The aim was to find the pressure at which the minimum optical phonon frequency of MoB2 (P6/mmm) reached 316 cm⁻¹, within 2 cm⁻¹. This was determined by calculations with PBEsol in the unnamed code. The calculations were restricted to 0, 4, 8, 12 and 16 GPa, and no other settings were available.

The first run, at 0 GPa, gave 297 cm⁻¹. Since the first run already lay at an end of the range and fell below the target, the remaining choices lay on a single side. The search moved to 4 GPa, where the result was 306 cm⁻¹. Drawing a straight line through the two most recent results gave an estimate of about 8.4 GPa. At 8 GPa, the nearest setting available, the value was 315 cm⁻¹. This value satisfied the tolerance set for the target, and the search finished after three runs in total.